Using PBE0@PBE in GPAW, we look for the strain along [110] under uniaxial stress at which the band gap of NaF (rock salt) equals 8.963 eV to within 0.009 eV. Keep in mind that the geometries come from a PBE relaxation carried out beforehand. Keep in mind that calculations are available only at -2, -1, 0, +1 and +2 %, so the answer has to be one of these settings.

Starting at -1 %, we find 9.044 eV. Since the result lies above the target and a single run shows no trend, we add a run at -2 %. It gives 9.058 eV. The direction was wrong. On the other side, at 0 %, we find 9.025 eV. Since the last step helped but did not reach the target, we push on to +1 % and get 8.979 eV. Not far enough yet. A run further along, at +2 %, yields 8.936 eV. There is no setting that works. The target of 8.963 eV falls between the results of the neighbouring settings +1 % and +2 %, and neither result is close enough. We take +1 %, the closer of the two, which gives 8.979 eV. Connecting the two results with a straight line, the target is reached at about +1.4 %.